**Crystals that contain tellurium screened for a target minimum direct gap**

The question addressed here is which of 9 crystals that contain tellurium reaches a minimum direct gap of 1.115 eV, with a tolerance of 0.080 eV. It is answered by calculating the minimum direct gap with WC in FLEUR MaX-R8.1, candidate by candidate. The calculations start from structures that had already been relaxed at the HSE06 level.

For all candidates, the mean atomic mass is available in advance, as shown below.

| candidate | structure | mean atomic mass (u) |
|---|---|---|
| ZnTe | P6_422 | 96.49 |
| SnPb5Te6 | C2/m | 160.03 |
| Mg4Te3S | Cm | 64.01 |
| ZnAl2Te4 | P-42m | 89.96 |
| Mg3HgTe4 | P-43m | 97.99 |
| AlCuTe2 | I-42d | 86.43 |
| MgCdTe2 | P-4m2 | 97.98 |
| BeTe | zinc blende | 68.31 |
| Ca5TeSe4 | I4/m | 64.39 |

Earlier results for crystals that contain tellurium show that those with a higher mean atomic mass mostly have a smaller minimum direct gap. This trend guides the choice of the next candidate. The first candidate is BeTe, whose minimum direct gap comes out as 3.638 eV. That is too high, so the next candidate has a higher mean atomic mass: SnPb5Te6, at 160.03 u. It gives 0.459 eV. With the value too low, Mg3HgTe4 is chosen next for its lower mean atomic mass of 97.99 u. The calculation returns 1.102 eV. The target is reached for Mg3HgTe4, at 1.102 eV, after three runs in total.